## Picking one of the elemental crystals by its Drude plasma energy

We look for a Drude plasma energy of 3.95 eV, within 0.20 eV, among 16 elemental crystals. The Drude plasma energy is calculated with PW91 in VASP 6.6.1, one candidate at a time. From earlier calculations, each candidate has a known Fermi velocity. The table collects them.

```json
[
  {"candidate": "Sn", "structure": "I4_1/amd", "mean Fermi velocity (×10⁵ m/s)": 12.4},
  {"candidate": "Pd", "structure": "fcc", "mean Fermi velocity (×10⁵ m/s)": 2.8},
  {"candidate": "Au", "structure": "fcc", "mean Fermi velocity (×10⁵ m/s)": 13.3},
  {"candidate": "Nb", "structure": "bcc", "mean Fermi velocity (×10⁵ m/s)": 5.5},
  {"candidate": "Pt", "structure": "fcc", "mean Fermi velocity (×10⁵ m/s)": 4.1},
  {"candidate": "Mo", "structure": "bcc", "mean Fermi velocity (×10⁵ m/s)": 7.8},
  {"candidate": "Sc", "structure": "hcp", "mean Fermi velocity (×10⁵ m/s)": 2.3},
  {"candidate": "Al", "structure": "I4_1/amd", "mean Fermi velocity (×10⁵ m/s)": 13.6},
  {"candidate": "Ca", "structure": "fcc", "mean Fermi velocity (×10⁵ m/s)": 3.6},
  {"candidate": "Cu", "structure": "fcc", "mean Fermi velocity (×10⁵ m/s)": 11.0},
  {"candidate": "W", "structure": "bcc", "mean Fermi velocity (×10⁵ m/s)": 8.0},
  {"candidate": "V", "structure": "bcc", "mean Fermi velocity (×10⁵ m/s)": 3.9},
  {"candidate": "Mg", "structure": "hcp", "mean Fermi velocity (×10⁵ m/s)": 10.4},
  {"candidate": "Si", "structure": "I4_1/amd", "mean Fermi velocity (×10⁵ m/s)": 12.7},
  {"candidate": "Na", "structure": "bcc", "mean Fermi velocity (×10⁵ m/s)": 10.7},
  {"candidate": "Rh", "structure": "fcc", "mean Fermi velocity (×10⁵ m/s)": 5.8}
]
```

Earlier results give us a rule of thumb for elemental crystals. When the Fermi velocity is higher, the Drude plasma energy is mostly higher too. This guides which candidate we try.

1. First candidate: Na. Its Drude plasma energy is 6.02 eV.
2. This is too high, so we go to a crystal with a lower Fermi velocity. That is Rh, with 5.8 ×10⁵ m/s. Its result is 9.87 eV.
3. The result for Rh moved away from the target. That goes against the rule of thumb. So the Fermi velocity is not all that counts. The search goes on. We are above the target. So we look for a lower Fermi velocity. Sc, at 2.3 ×10⁵ m/s, gives 3.84 eV.

It meets the target within the tolerance. We have found our crystal.